There are 10 crystals of space group P4/mmm to choose from, and the goal is an elastic constant C11 of 110 GPa within 10 GPa. Candidates are calculated in turn with SevenNet-l3i5 in SevenNet. The mean nearest-neighbour distance of each candidate is already known from earlier calculations:

```
candidate   mean nearest-neighbour distance (Å)
NbCo2Rh                                    2.62
Ba2HfMnO6                                  2.19
Sr3Zr2SnO9                                 2.24
RbKNb2O6                                   2.21
BaTaPO2                                    2.35
Mg2SnPCl3                                  2.70
Y6SnPb                                     3.40
Sr2Ni2O5                                   2.01
LaMg7                                      3.19
TiInP2                                     2.62
```

For crystals of space group P4/mmm, earlier results link a larger mean nearest-neighbour distance to a lower elastic constant C11 in most cases. This is used to pick the next candidate.

The search begins with TiInP2, which gives 140 GPa.

Too high. The next candidate is Mg2SnPCl3, whose mean nearest-neighbour distance is larger at 2.70 Å, and it gives 113 GPa.

That result is within the tolerance of the target, so this is the crystal the search was after.